Target: a volume per atom of 11.163 Å³ for Mg2Ga3InO8 (R-3m), within 0.020 Å³, set by biaxial strain in the (0001) plane. Runs use PBEsol in VASP. The choice of setting is restricted to -1.6, -0.8, 0, +0.8 and +1.6 %.

First run: 0 %, with 11.043 Å³.

The value so far is too low. Since stretching a crystal usually gives it more volume, the next setting is +0.8 %, which gives 11.164 Å³.

The target 11.163 Å³ is met within the tolerance, which ends the search after two runs.

Exactly 11.163 Å³ lies at about +0.793 %, by interpolation between runs.